The task is to find a crystal with a minimum direct gap of 4.77 eV, within 0.09 eV. There are 13 crystals of space group Pm to choose from. We calculate them one by one with PBE0@PBE in GPAW. The crystal structures were relaxed beforehand with PBEsol.

For each candidate we already know the mean atomic mass:

```
candidate	mean atomic mass (u)
ZrGe2SnO6	45
Al3InP4	40
Al3InAs4	62
MgZn2CdTe4	97
Ga3InAs3P	72
Ta2NbSbO10	53
Zn3HgS4	66
MgCdSn2O4	55
MgZn4Hg3S8	72
Zn3CdTe4	102
Al2GaInSe6	71
Al3InN4	31
Si3GeSn2N8	36
```

For crystals of space group Pm, earlier results link mean atomic mass and minimum direct gap. Where the mean atomic mass is higher, the minimum direct gap is mostly smaller. This helps us pick candidates.

1. The search begins with Ta2NbSbO10, which gives 4.63 eV.
2. The result is too low. A crystal with a lower mean atomic mass should help. We choose ZrGe2SnO6, at 45 u, and get 4.76 eV.

This crystal meets the target of 4.77 eV. The search ends after two runs.